The aim is to find the pressure at which the lattice parameter c of MnCrSe2 (P-3m1) comes to 5.930 Å, within 0.010 Å, using MACE-MPA-0 calculations in MACE 0.3.16. The accessible settings are limited to 0, 2.5, 5 and 10 GPa, and no intermediate values can be run.

The search starts at 5 GPa, which gives 6.062 Å. Because pressure usually shortens the lattice parameters, a value that is too high indicates which side to search next. The choice is 10 GPa, giving 5.936 Å. That result lies within the tolerance, so the search stops here after two runs.